The question: at which biaxial strain in its plane does the mean nearest-neighbour distance of WS2 (single layer) reach 2.427 Å, within 0.001 Å? We answer it with PBE calculations in Quantum ESPRESSO 7.5. Runs are possible only at 0, +1, +2 and +3 %.

At +1 %, the first run gives 2.433 Å. The value so far is too high. Since stretching a crystal usually moves its atoms apart, the next setting is 0 %. It gives 2.428 Å. That is close enough to 2.427 Å. We stop here.